The goal is to find the pressure at which the density of states near the Fermi level for ReMoSe4 (P-6m2) comes to 0.460 states/eV per atom, within 0.005 states/eV per atom. I ran optB88-vdW calculations in CP2K at several settings. For the geometries, I used structures that had already been relaxed with PBE+D3(BJ), a different method. We can only run at 0, 1.5, 3 and 6 GPa, which means the closest match among those is the best we can report.

Starting at 0 GPa, the result is 0.557 states/eV per atom. Since the first run used an extreme setting and its value was too high, the search can only move one way from there. The next run, with 1.5 GPa, gave 0.519 states/eV per atom.

A straight-line fit to the last two runs points to about 3.8 GPa. The nearest setting is 3 GPa, with a result of 0.493 states/eV per atom. The linear estimate from the last two runs is about 4.9 GPa. I used the nearest available setting, 6 GPa, and got 0.463 states/eV per atom. That sits within the tolerance of the target, so no further runs are needed. Total: four runs.

Below is the full list of runs, in the same order as they were carried out.

```json
[
  {"pressure (GPa)": 0, "DOS within 0.2 eV of the Fermi level (states/eV per atom)": 0.557},
  {"pressure (GPa)": 1.5, "DOS within 0.2 eV of the Fermi level (states/eV per atom)": 0.519},
  {"pressure (GPa)": 3, "DOS within 0.2 eV of the Fermi level (states/eV per atom)": 0.493},
  {"pressure (GPa)": 6, "DOS within 0.2 eV of the Fermi level (states/eV per atom)": 0.463}
]
```